## Finding the share of In replaced by Al at which In4SbAsP2 (Pmm2) reaches a target lattice parameter c

Target: a lattice parameter c of 5.913 Å for In4SbAsP2 (Pmm2), within 0.020 Å. Setting to vary: share of In replaced by Al. Each value is calculated with PET-MAD-S 1.6+D3(BJ) in UPET. Only 0, 25, 50, 75 and 100 % can be used as settings.

We start at 75 %. The result is 5.816 Å.
This is too low. One run does not show which way to go. So a second run is made at 100 %. It gives 5.701 Å.
Draw a straight line through the last two points. It hits the target near 54 %. The next run is at 50 % and gives 5.915 Å.
This meets the target of 5.913 Å. The search took three runs.